Finding the biaxial strain in the (0001) plane that gives CaZn2Sb2 (P-3m1) its wanted volume per atom

Which biaxial strain in the (0001) plane gives CaZn2Sb2 (P-3m1) a volume per atom of 26.48 Å³, within 0.05 Å³, is the question here, and calculations with SevenNet-l3i5 in SevenNet 0.13.0 settle it. Only the settings -2, -1, 0, +1 and +2 % enter the calculations, so the answer must come from among them.

A first run at 0 % returns 26.23 Å³. The search now has a value that is too low. Because stretching a crystal usually gives it more volume, it turns to +2 %, and this run produces 26.77 Å³. Drawing a straight line through the two latest results puts the target near +0.9 %. At +1 %, the closest setting on offer, the result is 26.50 Å³. This meets the target of 26.48 Å³ within the tolerance, so no further runs are needed.